Which of 11 crystals that contain chromium has a maximum atomic spin moment of 2.1 μB, within 0.1 μB? The maximum atomic spin moment is calculated with PBE in VASP 6.6.1, one candidate at a time. Values of volume per atom for the candidates are known from earlier calculations and are given in the following table.

| candidate | structure | volume per atom (Å³) |
|---|---|---|
| Cr12B3As2P4 | Pm | 11.67 |
| LaCr4Si2 | Pnnm | 15.67 |
| La5CrSn3 | P6_3/mcm | 31.46 |
| LaCrBC | P4_1 | 15.51 |
| Lu6Mn17Cr6 | Fm-3m | 14.54 |
| Sc6Cr8Ga8Rh7 | Fm-3m | 15.89 |
| CrPt2Si3 | Pmc2_1 | 14.12 |
| Sr5Cr2C6 | R-3m | 20.33 |
| Sc2CrAsP | Pnma | 17.65 |
| MnCrO4 | Cmmm | 9.52 |
| KCrSeS | R3m | 22.23 |

For crystals that contain chromium, a larger volume per atom has mostly been found together with a larger maximum atomic spin moment in earlier results. The next candidate was selected on this basis. KCrSeS is calculated first: 3.0 μB. Too high. Next is Sc2CrAsP, whose volume per atom is smaller (17.65 Å³). Result: 2.4 μB. By the linear estimate, the volume per atom should be about 15.36 Å³. Nearest among the remaining crystals: LaCrBC, 15.51 Å³, giving 2.1 μB. This crystal is the one sought, and the search ends here.